We look for a crystal among 12 films that contain chlorine whose ionisation energy is 8.358 eV, to within 0.100 eV. Candidates are calculated one by one with r2SCAN in VASP. The crystal structures were relaxed beforehand with a different method, PBEsol. For each candidate, the band gap from earlier calculations is as follows.

\begin{tabular}{lrrr}
\hline
candidate & crystal structure & film & band gap (eV) \\
\hline
Cd2PCl(11-20) & P3m1 & 8.6 Å & 1.22 \\
CaBrCl(111) & – & 8 Å, Br at the surface & 5.51 \\
CaCl2(311) & fluorite & 10.0 Å & 5.81 \\
K2Na3Cl5(001) & – & 14 Å, K at the surface & 5.48 \\
CsKCl2(110) & – & 9 Å, Cs at the surface & 4.68 \\
CsTlICl(110) & P4mm & 6.8 Å & 3.79 \\
Cs2SnBrCl5(100) & I4mm & 3.7 Å & 3.30 \\
GdCl3(0001) & P6\_3/m & 8.1 Å & 4.05 \\
Ba2Ca3Cl10(001) & – & 10 Å, Ba at the surface & 4.92 \\
CsAgCl2(001) & – & 11 Å, Ag at the surface & 3.34 \\
BaSrCl4(101) & P4/mmm & 4.1 Å & 5.75 \\
K3S2Cl3O7(010) & – & 8 Å, S at the surface & 3.80 \\
\hline
\end{tabular}

We rely on a trend seen in earlier results for films that contain chlorine. Those with a larger band gap mostly have a higher ionisation energy. The first candidate is CsAgCl2(001), whose ionisation energy comes out at 5.599 eV. Since the value falls short of the target, CaCl2(311) was taken next because of its larger band gap of 5.81 eV. The result is 8.345 eV. This crystal is the one the search was for. It took two runs to find it.